We searched 11 crystals that contain gallium for one with a band gap of 1.43 eV, to within 0.07 eV. Candidates were calculated one after the other with r2SCAN in VASP 6.6.1. Earlier calculations give the formation energy of every candidate. These values are collected in the table below.

| candidate | structure | formation energy (eV/atom) |
|---|---|---|
| La2Ga8Co | P4/mmm | −0.43 |
| BaGa5 | P6/mmm | −0.29 |
| Ga3Au | Pm-3n | 0.07 |
| Al2GaInTe3Se | Immm | −0.29 |
| SrGaSi | Pmma | −0.50 |
| Sc5GaN6 | P-6m2 | −1.78 |
| Al2GaAsP2 | Cm | −0.63 |
| ScNb2GaO8 | C222 | −2.95 |
| Lu2Sc2Ga2InN7 | Imm2 | −1.21 |
| Al5Ga3Sb8 | Cm | −0.24 |
| Ga4In4As7P | Pm | −0.40 |

The choice is guided by earlier results for crystals that contain gallium: those with a higher formation energy mostly have a smaller band gap. The first candidate is Al2GaInTe3Se, whose band gap comes out as 0.00 eV. The value lies below the target. A crystal with a lower formation energy is therefore next: Sc5GaN6, whose formation energy is −1.78 eV/atom. It gives 1.38 eV. This crystal therefore meets the requirement, and no further candidates need to be calculated.